## Finding the biaxial strain in the (11-20) plane that gives NiBi (NiAs type) a chosen mean nearest-neighbour distance

Task: find the biaxial strain in the (11-20) plane at which NiBi (NiAs type) has a mean nearest-neighbour distance of 2.61 Å, give or take 0.01 Å. Each run uses PBEsol in VASP. We can only run the calculations at -1.6, -0.8, 0, +0.8 and +1.6 %.

To begin, we take 0 %. This yields 2.64 Å. The result so far is too high. Physics gives a guide here: stretching a crystal usually moves its atoms apart. Following it, we choose -0.8 % and obtain 2.63 Å.

Fit a straight line to the last two points. It meets the target at about -2.40 %. So the next run is at -1.6 %, the nearest setting, and gives 2.61 Å. The result falls within the tolerance. No further runs are needed.